The task is to find the pressure at which the volume per atom of La2MoSbSe2 (P-4m2) reaches 26.525 Å³, within 0.070 Å³, using PET-OMat-S calculations in UPET. Runs are possible at 0, 1, 2 and 3 GPa only, so the answer has to be one of these settings.

Starting at 0 GPa, the calculation gives 27.128 Å³. The value so far is too high. Since pressure lowers the volume per atom, the next setting is 1 GPa, which gives 26.748 Å³. Linear estimation from the last two runs gives about 1.6 GPa. At 2 GPa, the closest setting available, the result is 26.392 Å³. The search ends without a match. Settings 1 GPa and 2 GPa are neighbours and their results bracket 26.525 Å³, yet both fall outside the tolerance. Of the two, 2 GPa comes closest at 26.392 Å³. Linear interpolation puts the target at about 1.6 GPa.